The search concerned 16 crystals that contain magnesium. A phonon-limited resistivity at 300 K of 56.1 μΩ cm, with a tolerance of 2.0 μΩ cm, was to be found, and the candidates were calculated one at a time at the PBEsol level with the unnamed plane-wave code.

The candidates are listed below together with their Drude plasma energy, taken from earlier calculations.

| candidate | structure | Drude plasma energy (eV) |
|---|---|---|
| Y3Mg2Al | P-3m1 | 3.0 |
| Mg3InC | Pm-3m | 5.8 |
| MgScAg2 | Heusler | 5.4 |
| YMg3 | Fm-3m | 4.6 |
| Lu3MgO | Pm-3m | 3.4 |
| BaMgGa3 | I-4m2 | 4.0 |
| MgCu2 | cubic Laves | 7.5 |
| MgB2 | P6/mmm | 7.1 |
| MgRh | CsCl type | 7.0 |
| Y3Mg2In | P-3m1 | 2.6 |
| MgAg | CsCl type | 8.5 |
| MgPt2W | P4/mmm | 6.0 |
| SrMg2InSn | I4mm | 4.1 |
| MgAuSn | P6_3mc | 6.0 |
| MgPd3 | Cu3Au type | 6.0 |
| SrMg3 | Fm-3m | 4.4 |

Since, for crystals that contain magnesium, a higher Drude plasma energy has mostly been accompanied by a lower phonon-limited resistivity at 300 K in earlier results, candidates are chosen with this in view. For Mg3InC, calculated first, the result was 9.9 μΩ cm. Since the last result was too low, a candidate with a lower Drude plasma energy was taken. For Y3Mg2In (2.6 eV), 56.5 μΩ cm was obtained. This crystal meets the tolerance and is recorded as the result of the search, which required two runs.